Finding the pressure at which CO2 (rutile) reaches a target lattice parameter c

For CO2 (rutile), we look for the pressure that gives a lattice parameter c of 4.5180 Å within 0.0100 Å. Each run is a calculation with rVV10 in VASP. The setup permits calculations at 0, 2, 4 and 6 GPa, and no other values can be chosen.

We begin at 0 GPa and obtain 4.6268 Å.

Because the current value is too high and pressure usually shortens the lattice parameters, the setting is moved accordingly. The run at 4 GPa gives 4.4534 Å.

From the last two runs, a linear estimate gives about 2.5 GPa. The next run is made at 2 GPa, the setting closest to it, with the result 4.5248 Å.

The result falls within the tolerance, and the search stops after three runs.